**Selecting from crystals that contain tantalum on the basis of band gap**

The aim is to identify, from 8 crystals that contain tantalum, a crystal whose band gap equals 3.8 eV with a tolerance of 0.1 eV. Candidates are calculated one after another with DD-r2SCANH in VASP 6.6.1. Prior to these calculations, all structures were relaxed using r2SCAN.

For each candidate, the mean atomic mass is available in advance and is shown below.

| candidate | structure | mean atomic mass (u) |
|---|---|---|
| TaAgO3 | cubic perovskite | 67 |
| RbTaO3 | cubic perovskite | 63 |
| K2TaNbO6 | Cm | 45 |
| TaGaPt | half-Heusler | 149 |
| TaTlPt | half-Heusler | 193 |
| Ta2O5 | Pmmn | 63 |
| TaInPt | half-Heusler | 164 |
| TaAlPt | half-Heusler | 134 |

The choice of candidates is guided by the observation, from earlier results for crystals that contain tantalum, that a higher mean atomic mass tends to coincide with a smaller band gap.

1. Ta2O5 is calculated first and gives 4.5 eV.
2. The result is above the target, so TaAgO3, with a higher mean atomic mass of 67 u, is calculated next and gives 3.8 eV.

This crystal therefore meets the criterion of 3.8 eV, and the search concludes after two runs.